## How the mean nearest-neighbour distance of ScGaIn2O6 (R3) depends on biaxial strain in the (0001) plane: status of the search

My target is a mean nearest-neighbour distance of 2.0663 Å for ScGaIn2O6 (R3), with a tolerance of 0.0020 Å. I vary the biaxial strain in the (0001) plane and calculate each setting with MACE-MPA-0 in MACE. I have set up calculations at -1.2, 0, +1.2 and +2.4 % only. Settings between these values are not possible.

At 0 % I get 2.0513 Å. The value so far was too low. Since stretching a crystal usually moves its atoms apart, I moved to +1.2 %, on the side this points to, and obtained 2.0651 Å. With that, the target of 2.0663 Å is met within the tolerance, after two runs in total.